# Looking through crystals of space group Cm that contain germanium for a set band gap

Here are 11 crystals of space group Cm that contain germanium. We want one whose band gap comes to 0.50 eV, within 0.05 eV. Candidates are calculated one after another with AM05 in SIESTA 5.4.2.

The volume per atom of every candidate is known from previous calculations. Here they are.

```
candidate   volume per atom (Å³)
SiGe8SnC2                   19.9
SiGe                        21.7
Zr2SiGe3N8                  11.2
SiGe4C                      19.1
Si5Ge3                      21.3
Si5Ge2Sn                    22.6
GeBi3                       31.3
Ge4SnC                      21.2
HfNb2GeO8                   14.0
HfSi2GeO8                   10.6
Si8GeSn6C                   24.0
```

The choice of candidates draws on a trend seen in crystals of space group Cm that contain germanium. There, a larger volume per atom mostly goes with a smaller band gap.

1. Starting with Si5Ge2Sn, we get 0.32 eV.
2. This is below the target. A candidate with a smaller volume per atom should help, and Si5Ge3 has one, at 21.3 Å³. Its result is 0.56 eV.
3. The last two results define a straight line. It reaches the target at a volume per atom of roughly 21.6 Å³. SiGe, at 21.7 Å³, is the nearest candidate left, and it gives 0.53 eV.

This crystal is the one the search was looking for.